Determination of the biaxial strain in the (010) plane at which Sr2ScNbO6 (Amm2) attains a target mean nearest-neighbour distance

For Sr2ScNbO6 (Amm2), the biaxial strain in the (010) plane giving a mean nearest-neighbour distance of 2.082 Å, with a tolerance of 0.001 Å, was searched for. The calculations were carried out at the WC level using SIESTA. Calculations can be performed only at the following settings: -3, -1.5, 0, +1.5 and +3 %.

The first run, at +1.5 %, gave 2.109 Å. A value that is too high has been obtained up to this point. Since stretching a crystal usually moves its atoms apart, the setting 0 % is selected next, and the result is 2.105 Å. Although the change was in the right direction, it was insufficient. A run at −3 %, further on, yielded 2.082 Å. The target of 2.082 Å is thus met within the tolerance, and the search is ended after three runs.

The runs are summarized below in chronological order.

```
strain (%)  mean nearest-neighbour distance (Å)
1.5                                       2.109
0                                         2.105
−3                                        2.082
```